# Selection from point defects in crystals that contain silicon by substitution energy

Among 10 point defects in crystals that contain silicon, a crystal with a substitution energy of 1.099 eV, within 0.100 eV, is sought. Each candidate is calculated in turn with PET-OMat-S using UPET 0.3.1.

For each candidate, the change in volume per atom from previous calculations is given in the table below.

\begin{tabular}{lrrr}
\hline
candidate & crystal structure & defect & change in volume (\%) \\
\hline
NbPt4MoSi6 & Pm & Zn-doped, cell of 24 atoms & -0.1 \\
WSi2 & I4/mmm & Sb-doped, cell of 27 atoms & 2.7 \\
YFe2Si2 & I4/mmm & In-doped, cell of 25 atoms & 3.4 \\
SiPbC2 & P-4m2 & In-doped, cell of 32 atoms & -0.6 \\
Zr4Co7Si6 & Im-3m & Cu-doped, cell of 34 atoms & 1.1 \\
TaIrSi & Pnma & Ru-doped, cell of 24 atoms & -0.1 \\
HfSiC2 & P3m1 & N-doped, cell of 32 atoms & -0.7 \\
NiPdSi2 & Pmn2\_1 & Fe-doped, cell of 32 atoms & -1.6 \\
NiSi2 & fluorite & Re-doped, cell of 48 atoms & 0.2 \\
Si2GeSnO8 & Immm & Sb-doped, cell of 48 atoms & -0.4 \\
\hline
\end{tabular}

In earlier results for point defects in crystals that contain silicon, the substitution energy is mostly higher when the change in volume per atom is larger. This relation is used to select the next candidate. Candidate 1 is N-doped HfSiC2, and the result is −2.799 eV. This is below the target, so the next candidate has a larger change in volume per atom: In-doped YFe2Si2, with a change in volume per atom of 3.4 %. It gives 2.714 eV. Drawing a straight line through the two latest results gives a change in volume per atom of roughly 2.2 %. Among the candidates left, Sb-doped WSi2 (2.7 %) is closest and gives 2.584 eV. With the result too high, the search turns to a smaller change in volume per atom. Cu-doped Zr4Co7Si6, with 1.1 %, gives 1.031 eV. The search ends here, since this crystal meets the target within the tolerance.